### Which strain along [100] under uniaxial stress gives Mg2ZnCdSe4 (Pm) the uniaxial stress we want?

Calculations with revPBE, run in SIESTA, are used here to find the strain along [100] under uniaxial stress that brings the uniaxial stress of Mg2ZnCdSe4 (Pm) to -0.7 GPa within 0.1 GPa. Not every setting is open to calculation. Runs can be carried out at -2, -1, +1 and +2 % only.

Starting at +2 %, the calculation gives 1.3 GPa. It is well established that more stretching needs more tensile stress. Given that the current value is too high, +1 % is the natural next choice, and it yields 0.7 GPa. A linear estimate puts the target at about -1.3 %. With -1 % as the closest available setting, the calculation returns -0.6 GPa. Close enough: the search is complete.